## The electron affinity of Si2GeSn (P3m1) as a function of the thickness of a hydrogen-capped film with (11-20) faces

Using the unnamed code with PBE, runs at several settings were made to find the thickness of a hydrogen-capped film with (11-20) faces at which the electron affinity of Si2GeSn (P3m1) is 2.72 eV, within 0.04 eV. Only the settings 4.1, 6.2, 8.2 and 10.3 Å were available for the runs.

The search begins at 6.2 Å, where the result is 3.11 eV.

As the value so far is too high and one run gives no direction, a second calculation at 10.3 Å was carried out, with the result 3.52 eV.

Since the last change moved the value away from the target, I went to the other side instead, to 4.1 Å, where the result is 2.74 eV.

Since this result lies within the tolerance, the search was complete after three runs.